We ask at which biaxial strain in the (0001) plane the density of Al3Cu2 (P-3m1) reaches 4.99 g/cm³, within 0.01 g/cm³, and answer this with LDA calculations in SIESTA 5.4.2. No settings other than -1.6, -0.8, 0, +0.8 and +1.6 % were considered in the runs.

The first run, at 0 %, gives 4.87 g/cm³. The current value is too low, and the physics offers a clear guide here: stretching a crystal usually lowers its density. Following this, the search turns to −0.8 %, where the value is 4.93 g/cm³. From a linear estimate based on the last two runs, the target should lie near −1.60 %. A run at the nearest available setting, −1.6 %, gives 4.99 g/cm³. This meets the target of 4.99 g/cm³ within the tolerance, which concludes the search after three runs.

The following table summarizes each of the runs described above, in order of execution.

| strain (%) | density (g/cm³) |
|---|---|
| 0 | 4.87 |
| −0.8 | 4.93 |
| −1.6 | 4.99 |